Adjusting pressure to reach a target mean nearest-neighbour distance for In2CdGeO6 (P-6m2)

The question is which pressure brings the mean nearest-neighbour distance of In2CdGeO6 (P-6m2) to 2.0171 Å, within 0.0020 Å. It is answered by PBE calculations carried out with VASP. Runs are available at 0, 5, 10 and 15 GPa and at no intermediate or further settings.

The first calculation is done at 15 GPa and gives 1.9707 Å. So far the result is too low. From physics, pressure usually brings the atoms closer together. Accordingly, 5 GPa was run next, and it gave 1.9994 Å. From the last two runs, a linear estimate gives roughly -1.2 GPa. The next run is therefore at 0 GPa, the nearest possible setting, and gives 2.0159 Å. This is sufficiently close to the target of 2.0171 Å, so the search ends after three runs.